### Screening crystals that contain platinum for a target density

In this example we search 13 crystals that contain platinum for one with a density of 14.12 g/cm³, within 0.30 g/cm³. Each candidate's density is calculated in turn with SevenNet-0 in SevenNet. For every candidate we already know the mean atomic mass, as shown in the following table.

```
candidate    structure  mean atomic mass (u)
Pt3Ge2            Cmcm                   146
Co3Pt4Sn4         P3m1                   130
CdPtSe2          P-3m1                   116
CoNi2PtSi4          Pm                    60
BaPt5           P6/mmm                   185
AuPt3       Cu3Au type                   196
Na2PtH4         I4/mmm                    35
NiPtGe2         Pmc2_1                   100
MnFeNi5Pt         Pmmm                    75
Fe2PdPt           C2/m                   103
PtSi         CsCl type                   112
LiCuPt            Imma                    89
NiPtMo            Imm2                   117
```

Earlier results for crystals that contain platinum show that those with a higher mean atomic mass mostly have a higher density. We use this to guide our choice.

The search starts with Fe2PdPt, for which we obtain 12.35 g/cm³.

That falls short of the target, so we choose a candidate with a higher mean atomic mass, namely NiPtMo at 117 u. The calculation gives 13.93 g/cm³.

This lies within the tolerance, so we have found our crystal after two runs.